The task is set for SrGa2 (P6/mmm). At which strain along [1-100] under uniaxial stress does its mean nearest-neighbour distance come to 2.80 Å, within 0.01 Å? Calculations with PBEsol in GPAW are used to answer this. The runs are limited to -4.5, -3, -1.5 and 0 %.

At -4.5 %, a first value of 2.73 Å is obtained. -3 % is chosen next. The reason is that the current value is too low and stretching a crystal usually moves its atoms apart. The run at -3 % gives 2.75 Å. By a linear estimate, about +0.7 % is needed. This is rounded to 0 %. There, 2.80 Å is obtained. With this, the tolerance is met after three runs. No further runs are made.